### Screening crystals of space group P2_1/c that contain fluorine for a given band gap

Question: which of 10 crystals of space group P2_1/c that contain fluorine reaches a band gap of 3.57 eV, within 0.30 eV? Candidates are taken one by one and calculated with PBEsol in VASP. From previous calculations, the formation energies of the candidates are:

| candidate | formation energy (eV/atom) |
|---|---|
| Na2PdF4 | −2.105 |
| CoNiF4 | −1.659 |
| CuF2 | −1.465 |
| Na3YF6 | −3.281 |
| LiAgF4 | −1.698 |
| LiScN2F2 | −1.944 |
| Na3LuF6 | −3.250 |
| Na3ScF6 | −3.266 |
| RbCOF3 | −2.056 |
| Na3InF6 | −2.693 |

The choice is guided by a trend seen earlier for crystals of space group P2_1/c that contain fluorine. Those with a higher formation energy mostly show a smaller band gap.

1. We start with CoNiF4. Its band gap comes out as 0.37 eV.
2. Since the value lies below the target, we take Na3InF6, whose formation energy is lower at −2.693 eV/atom. Its result is 5.21 eV.
3. Above the target. Next is Na2PdF4, with a formation energy of −2.105 eV/atom, which is higher. The calculation gives 1.12 eV.

No crystal was found. Over three runs, the results narrowed the expected formation energy to the range from −2.693 eV/atom to −2.105 eV/atom, and the rule used for the search points to the same range. None of the remaining candidates has a formation energy there. Na3InF6 came closest, with 5.21 eV.